The candidates are 13 crystals of two elements. The goal is a volume per atom of 16.433 Å³, within 1.000 Å³. We calculate the volume per atom of one candidate after another, with r2SCAN in VASP.

Known values of the mean atomic mass for all candidates:

| candidate | mean atomic mass (u) |
|---|---|
| CsH (rock salt) | 67.0 |
| InP3 (R-3m) | 51.9 |
| ZrB3 (Pm-3n) | 30.9 |
| BAs3 (Pm-3n) | 58.9 |
| SrTe (rock salt) | 107.6 |
| InSe (P6/mmm) | 96.9 |
| NbP (zinc blende) | 61.9 |
| EuO2 (fluorite) | 61.3 |
| CsAs (CsCl type) | 103.9 |
| GaN (rock salt) | 41.9 |
| InSe (P6_3/mmc) | 96.9 |
| Yb2F (I4/mmm) | 121.7 |
| Be2Sn (antifluorite) | 45.6 |

Earlier results for crystals of two elements help here. In these, the volume per atom is mostly larger when the mean atomic mass is higher.

1. First candidate: SrTe. Result: 37.688 Å³.
2. The value is too high. A lower mean atomic mass should help, so we try Be2Sn (45.6 u). It gives 16.286 Å³.

This crystal fits. The search stops here.